The question to be answered is at which biaxial strain in the (0001) plane the volume per atom of In2S3 (R-3c) reaches 23.21 Å³, within 0.03 Å³. It is answered by calculations with MACE-MPA-0 in MACE. The settings at which a calculation may be performed are restricted to 0, +0.8, +1.6 and +2.4 %.

A starting value of 23.01 Å³ is obtained at +1.6 %. The next setting is fixed by the observation that stretching a crystal usually gives it more volume. As the present value is too low, the run is made at +2.4 %. It gives 23.20 Å³. The required value, 23.21 Å³, is reproduced within the tolerance, and the search is concluded.